**Matching a target density within a set of crystals of space group P3m1 that contain nitrogen**

We calculate the density of 15 crystals of space group P3m1 that contain nitrogen one by one with r2SCAN in VASP until one reaches 3.9 g/cm³ within 0.2 g/cm³. Each candidate comes with a known mean atomic mass, collected in the table below.

| candidate | mean atomic mass (u) |
|---|---|
| YAlBN3 | 28.12 |
| TiCr3Mo4N8 | 43.73 |
| MgSiN2 | 20.10 |
| Al2Ga4As3N3 | 49.97 |
| Ti2NbW3N6 | 68.68 |
| AlWN2 | 59.71 |
| GaBSbN | 54.08 |
| Sc5In3N8 | 42.58 |
| TaCrN2 | 65.24 |
| GaAl3N4 | 25.84 |
| Y3Al2BN6 | 34.63 |
| Ti2VCN2 | 31.12 |
| Al2In3BN6 | 41.11 |
| Al3Ga5N8 | 33.85 |
| Ga3AsN2 | 52.02 |

Earlier results establish a rule that holds for crystals of space group P3m1 that contain nitrogen: the mean atomic mass and the density mostly rise together. This rule steers the search. For the first candidate, YAlBN3, the calculation yields 4.2 g/cm³. This is too high, so we turn to a crystal with a lower mean atomic mass: GaAl3N4, with 25.84 u, which gives 4.0 g/cm³. This crystal meets the target of 3.9 g/cm³, and the search stops.